The task is to find the biaxial strain in the (010) plane that brings the density of OsB2 (Pmmn) to 13.27 g/cm³ within 0.03 g/cm³. To this end, calculations were performed with MACE-MPA-0 in MACE. Only the settings -1.2, 0, +1.2 and +2.4 % are open to calculation in the present work.

The initial run was made at 0 % and produced 13.07 g/cm³.

It is established that stretching a crystal usually lowers its density. Given that the value so far is too low, the next setting to examine is -1.2 %, and its result is 13.25 g/cm³. This lies within the tolerance of the target, and the search is concluded after two runs.